**A target electron affinity among films with (001) faces**

This search looks for a crystal with an electron affinity of 5.4 eV, within 0.1 eV, among 10 films with (001) faces. The electron affinity is calculated with r2SCAN in VASP 6.6.1, one candidate at a time. The following table lists the band gap of each candidate. These values come from earlier calculations.

| candidate | crystal structure | film | band gap (eV) |
|---|---|---|---|
| In2O3(001) | C2/m | 13.2 Å | 1.34 |
| BaSe(001) | rock salt | 13.3 Å | 2.36 |
| NaCl(001) | rock salt | 5.6 Å | 5.99 |
| TiO2(001) | P2_1/c | 10.0 Å | 3.19 |
| Si(001) | diamond | 5.4 Å, H-capped | 2.27 |
| AgReO4(001) | I4_1/a | 11.6 Å | 2.21 |
| PbF2(001) | Pnma | 3.8 Å | 5.04 |
| LaNbO4(001) | I4_1/a | 11.7 Å | 4.38 |
| Sc2AlN3(001) | I4/mmm | 13.1 Å | 0.52 |
| ZrGeO4(001) | I4_1/a | 10.5 Å | 4.44 |

The choice of candidates is guided by earlier results for films with (001) faces. In these, the electron affinity is mostly smaller when the band gap is larger.

The first candidate is PbF2(001). Its electron affinity comes out as 1.9 eV. The result lies below the target. The search moves to a smaller band gap. The next candidate is In2O3(001), with 1.34 eV. It yields 5.4 eV. The sought crystal has been found. No further candidates are checked.